This section describes a search for the strain along [0001] under uniaxial stress that brings the mean nearest-neighbour distance of Si6Ge7Sn (R3m) to 2.429 Å, with a tolerance of 0.002 Å. All runs use PBEsol in VASP. Runs are restricted to the settings -1, 0, +1 and +2 %.

The initial setting is 0 %, for which the calculation gives 2.409 Å. Because stretching a crystal usually moves its atoms apart and the current value is too low, +1 % is chosen for the next run. It yields 2.421 Å. A linear estimate places the target at about +1.7 %. Since +2 % is the nearest setting available, the next run is made there, with a result of 2.429 Å. This result is accepted as within the tolerance, and the search is concluded.